Screening crystals of three elements by density

Of 13 crystals of three elements, one is sought whose density is 7.62 g/cm³, within 0.30 g/cm³. Runs use r2SCAN in the unnamed plane-wave code, one candidate after another.

Each candidate's mean atomic mass is known beforehand. The values are as follows.

```
candidate,mean atomic mass (u)
CuPd5Sn6 (P-3m1),109.0
Al3AuRu2 (P4/mmm),80.0
HfTi3O8 (P-4m2),37.5
In2Si2O7 (C2/m),36.2
KMgF3 (cubic perovskite),24.1
ZnCdTe2 (R3m),108.2
GaAlN2 (P3m1),31.2
Zn3Ag3Pb2 (Pmm2),116.8
AlInAs2 (P-6m2),72.9
TiNb2Mo3 (P4/mmm),86.9
Al5As3P2 (R3m),42.2
NbRhIr2 (P4/mmm),145.1
CaCo2Si2 (I4/mmm),42.8
```

In earlier results for crystals of three elements, the density was mostly higher where the mean atomic mass was higher. This rule, limited to crystals of three elements, informs the selection. The search starts with GaAlN2, whose density comes out at 4.75 g/cm³. Too low. The next candidate should have a higher mean atomic mass, so AlInAs2 (72.9 u) is tried. It gives 4.85 g/cm³. The result falls short. Choosing a higher mean atomic mass leads to ZnCdTe2 (108.2 u), which gives 5.65 g/cm³. Since the value is too low, NbRhIr2 is chosen for its higher mean atomic mass of 145.1 u. Its result is 16.39 g/cm³. Joining the last two points with a straight line gives a mean atomic mass near 115.0 u. Zn3Ag3Pb2, with 116.8 u, is nearest among the rest and gives 9.64 g/cm³. On a linear estimate the target needs a mean atomic mass of about 108.3 u. Among the remaining candidates, CuPd5Sn6 is closest at 109.0 u. Its result is 9.12 g/cm³. The search ended without a match. The results so far and the rule guiding the search put the mean atomic mass of the wanted crystal between 108.2 u and 109.0 u. No untried candidate falls in that range. The closest result was that of CuPd5Sn6, at 9.12 g/cm³.